Strain along [001] under uniaxial stress and the uniaxial stress of BaSrHf2O6 (P4/mmm)

The target was a uniaxial stress of 4.8 GPa, within 0.6 GPa, for BaSrHf2O6 (P4/mmm), to be reached by choosing the strain along [001] under uniaxial stress. The calculations were done with PBEsol in Quantum ESPRESSO 7.5. The settings open to the runs were limited to -2, -1, +1 and +2 %.

The first calculation was done at +1 % and gave 3.1 GPa. The last value was too low. The next setting, +2 %, was taken from the side indicated by the fact that more stretching needs more tensile stress, and the run gave 5.9 GPa. Between the adjacent settings +1 % and +2 %, the result passed through 4.8 GPa without either value landing within the tolerance. The recorded best was +2 %, with 5.9 GPa. On a straight line between the two results, the target would be reached at about +1.6 %.